We look for the pressure that brings the mean nearest-neighbour distance of ScGaN2 (P3m1) to 1.9593 Å, with a tolerance of 0.0020 Å. The calculations use LDA as implemented in CP2K. Runs can be carried out at 0, 1.5, 3 and 6 GPa but not in between or beyond these settings.

Our first run is at 1.5 GPa and gives 1.9677 Å. So far the value is too high. Since pressure usually brings the atoms closer together, the next run moves to the side that this points to, with 3 GPa, and gives 1.9626 Å. That moved toward the target without reaching it, so the next run goes further, to 6 GPa, and gives 1.9532 Å. The search ends without a setting that meets the tolerance. The target of 1.9593 Å lies between the results for 3 GPa and 6 GPa, two neighbouring settings, but neither is close enough. The nearer of the two is 3 GPa, with 1.9626 Å, and a straight line between the two results reaches the target at about 4.1 GPa.